### Searching among crystals of three elements for a given formation energy

The task is to find, among 10 crystals of three elements, a crystal with a formation energy of -0.42 eV/atom, to within 0.05 eV/atom. Each candidate is calculated separately with PBEsol in VASP. Earlier calculations give the mean nearest-neighbour distance of each candidate. The table below lists these values.

```
candidate  structure  mean nearest-neighbour distance (Å)
Si6Ge7Sn         R3m                               2.4088
Ge3CO8            C2                               1.6056
GaAlN2         I-42d                               1.9065
TaV2B6          R-3m                               1.9328
HgPbTe2         P3m1                               2.8870
CaNi2Si     P6_3/mmc                               2.4429
MgTi2Ga        I-4m2                               2.7707
NiPtGe2       P2_1/m                               2.3899
Zn4CuO5         Imm2                               1.9565
SiGe2Sn3          Cm                               2.5296
```

For crystals of three elements, earlier results suggest a pattern. Where the mean nearest-neighbour distance is larger, the formation energy is mostly higher as well. We let this guide the search.

First in line is Zn4CuO5. The calculated formation energy is -1.24 eV/atom.

The value is below the target. We therefore choose SiGe2Sn3, which has a larger mean nearest-neighbour distance of 2.5296 Å, and obtain 0.08 eV/atom.

A linear estimate from the last two results points to a mean nearest-neighbour distance of about 2.3125 Å. Among the remaining crystals, NiPtGe2 is closest at 2.3899 Å, and it yields -0.45 eV/atom.

We are now within the tolerance, so this is the crystal the search was meant to find.